Among 10 crystals of space group I-4m2 that contain phosphorus, one with an effective hole mass of 0.207 mₑ within 0.005 mₑ is sought. PBEsol calculations in ABINIT, one candidate at a time. Earlier calculations give the band gap of each candidate:

```
candidate  band gap (eV)
AlIn2P3            1.243
Al2InAsP2          1.413
AlGa2AsP2          1.347
Ga5SbP4            0.682
AlGa2P3            1.471
AlGa2Sb2P          0.448
Al3As2P            1.331
AlGa2SbP2          0.479
GaIn2P3            0.745
Al2GaAsP2          1.403
```

For crystals of space group I-4m2 that contain phosphorus, earlier results link a larger band gap mostly to a larger effective hole mass. The choice of candidates follows this.

Candidate 1 is Al2GaAsP2, with an effective hole mass of 0.257 mₑ. The value is above the target, so the next candidate has a smaller band gap. This is AlIn2P3 (1.243 eV), which gives 0.204 mₑ. This crystal is the one looked for, and the search ends here.